For AlN (wurtzite), the task is to tune the shear strain between [0001] and [1-100] until the isotopically pure lattice thermal conductivity at 300 K is 332.6 W/(m K) to within 0.2 W/(m K). The calculations were done with r2SCAN in VASP. Runs are limited to 0, +0.75, +1.5 and +2.25 %, and no other settings are available.

I started at 0 % and got 336.5 W/(m K). That first value was too high, and because it came from the setting at the edge of the range, there's just one direction left to try. +0.75 % came next and gave 335.5 W/(m K).

A straight-line fit to the last two runs points to about +2.92 %. The nearest setting is +2.25 %, with a result of 332.6 W/(m K). This one is inside the tolerance, which ends the search.

Below is the full list of runs, in the same order as they were carried out.

```
strain (%)  lattice thermal conductivity at 300 K, single isotopes (W/(m K))
0                                                                      336.5
0.75                                                                   335.5
2.25                                                                   332.6
```